## Tuning the density of LiAlO2 (P3m1) through the share of Al replaced by Ga

To find the share of Al replaced by Ga at which LiAlO2 (P3m1) attains a density of 2.9 g/cm³, within 0.1 g/cm³, we performed a series of PBE+D4 calculations with CP2K. Since runs are possible only at 0, 33.3, 66.7 and 100 %, the answer is restricted to these values.

The first calculation, at 33.3 %, gives 3.2 g/cm³.

Being too high, this result called for a second run to establish the direction of change. At 0 %, we obtain 2.7 g/cm³. The target of 2.9 g/cm³ falls between the results obtained at 0 % and 33.3 %, which are neighbours among the available settings. Neither result is within the tolerance, however, and the search therefore found no setting. The closest is 0 %, which gave 2.7 g/cm³, while linear interpolation puts the crossing at about 13 %.